**Search among crystals that contain aluminium for a given bulk modulus**

The question is which of 12 crystals that contain aluminium reaches a bulk modulus of 243 GPa to within 6 GPa. Candidates are calculated one after another with SevenNet-0 in SevenNet. The candidates and their volume per atom, as obtained in earlier calculations, are set out below.

| candidate | structure | volume per atom (Å³) |
|---|---|---|
| Zr3Ti3Al2Ni | Amm2 | 18.43 |
| AlIn3Tl2Sb6 | C222 | 36.42 |
| Al6Sb5As | P3m1 | 29.06 |
| Mn2AlSb | P2_1 | 15.00 |
| Al6CoPt3 | P3m1 | 15.67 |
| Mn3Al3Ir2 | P-6m2 | 15.52 |
| Rb2Al2SO3 | R-3m | 20.44 |
| Sc2AlN3 | C2/m | 10.57 |
| AlGa4PN4 | Imm2 | 13.27 |
| AlFe | CsCl type | 11.83 |
| Mn3Al3Rh2 | P-6m2 | 15.41 |
| Al2GaInSb4 | I-42m | 31.72 |

Earlier results for crystals that contain aluminium show that those with a larger volume per atom mostly have a lower bulk modulus. This guides the choice of candidates. Candidate 1: Mn3Al3Ir2. Result: 143 GPa. The result falls short of the target. The next candidate therefore has a smaller volume per atom: AlFe (11.83 Å³), which gives 190 GPa. Below target. Next: Sc2AlN3, smaller volume per atom (10.57 Å³). Result: 239 GPa. The crystal sought has thus been found, and the search is complete.